Finding the biaxial strain in the (010) plane at which ZnCdSn4O10 (Amm2) attains a chosen volume per atom

Using r2SCAN in VASP 6.6.1, I searched for the biaxial strain in the (010) plane at which the calculated volume per atom of ZnCdSn4O10 (Amm2) equals 13.802 Å³ to within 0.030 Å³. Calculations can be carried out only at the following settings: -2, -1, 0, +1 and +2 %.

My first run used 0 % and gave a value of 13.664 Å³.

It is known that stretching a crystal usually gives it more volume. As my value so far was too low, I moved to +1 %, where the calculation gave 13.802 Å³. The result agrees with the target within the tolerance, and the search was complete after two runs.